The question was which of 9 crystals of space group Pnma that contain oxygen had a band gap of 8.99 eV, within 0.20 eV. The band gap was calculated for one candidate at a time with mBJ in VASP. The crystal structures had been relaxed with r2SCAN before these calculations.

The candidates are listed below with their known mean atomic mass.

```
candidate  mean atomic mass (u)
Mg2SiO4                    20.1
MgTiO3                     24.0
NaScSe2O6                  32.2
PbZrO3                     69.3
ZrO2                       41.1
Al2SiO5                    20.3
CaMnO3                     28.6
LuGaO3                     58.5
Li3PO4                     14.5
```

The choice of candidates followed earlier results for crystals of space group Pnma that contain oxygen, in which a higher mean atomic mass mostly came with a smaller band gap.

For the first candidate, MgTiO3, the result was 3.46 eV. Too low. The search moved to a lower mean atomic mass and chose Li3PO4, at 14.5 u, which gave 9.00 eV. This crystal matched the target of 8.99 eV, and the search was ended after two runs.